Question: which of 15 crystals that contain indium has a maximum zone-centre phonon frequency without LO shift of 140.35 cm⁻¹, within 10.00 cm⁻¹? The maximum zone-centre phonon frequency without LO shift is calculated one candidate at a time with BEEF-vdW in VASP.

The table lists the mean nearest-neighbour distance of each candidate, taken from earlier calculations.

| candidate | structure | mean nearest-neighbour distance (Å) |
|---|---|---|
| In2Rh | P4/mmm | 2.794 |
| AlGaIn2S4 | I-42m | 2.493 |
| GaInAs2 | P3m1 | 2.559 |
| In2Rh | antifluorite | 2.790 |
| Ba3InO | Pm-3m | 3.004 |
| Y3InO | Pm-3m | 2.598 |
| Sr3InO | Pm-3m | 2.850 |
| AlGaIn2As4 | P-4m2 | 2.562 |
| Ca3InO | Pm-3m | 2.668 |
| In2Co | P4/mmm | 2.705 |
| AlGaIn2P4 | P-4m2 | 2.450 |
| AlGaIn2Se4 | I-42m | 2.639 |
| GaInP2 | P3m1 | 2.444 |
| AlGaIn2Sb4 | P-4m2 | 2.771 |
| In6As5N | P31m | 2.487 |

Among crystals that contain indium, a larger mean nearest-neighbour distance has mostly gone with a lower maximum zone-centre phonon frequency without LO shift in earlier results. The search uses this to pick candidates.

1. AlGaIn2Se4 is calculated first and gives 351.88 cm⁻¹.
2. Too high, so a crystal with a larger mean nearest-neighbour distance is next: Ba3InO (mean nearest-neighbour distance 3.004 Å). It gives 146.98 cm⁻¹.

This crystal meets the target within the tolerance. The search stops here.